# The strain along the line at right angles to a shortest lattice vector under uniaxial stress at which BNO2 (single layer) reaches the band gap I was after

My question here is simple: what strain along the line at right angles to a shortest lattice vector under uniaxial stress brings the band gap of BNO2 (single layer) to 0.291 eV, give or take 0.005 eV? To find out, I ran LDA calculations in Quantum ESPRESSO. Only the following settings could be computed: -1, -0.5, 0, +0.5 and +1 %.

The first calculation, at -1 %, comes out at 0.212 eV.

Because I had started at an extreme setting and fallen short, there was only one direction left to go. I moved to -0.5 % and obtained 0.240 eV.

A straight line through the last two runs reaches the target at about +0.41 %. The nearest setting available is +0.5 %, and it gives 0.290 eV.

Since this is within the tolerance, there was no need for another run.